### Adjusting pressure to reach a chosen c-axis lattice thermal conductivity at 300 K for Be4Te3Se (P-4m2)

For Be4Te3Se (P-4m2), at which pressure does the c-axis lattice thermal conductivity at 300 K come to 40.9 W/(m K) within 0.6 W/(m K)? This is settled by PBEsol calculations in VASP. For reference, the available settings are 0, 2, 4 and 6 GPa, and no others.

A first calculation at 4 GPa comes out at 45.7 W/(m K).

That is too high, and one run does not show which way to go, so a second run is made at 6 GPa. It gives 49.0 W/(m K).

A straight line through the last two runs reaches the target at about 1.1 GPa. The nearest setting available is 2 GPa, which gives 41.3 W/(m K).

Inside the tolerance, so no further runs are needed. Three runs in all.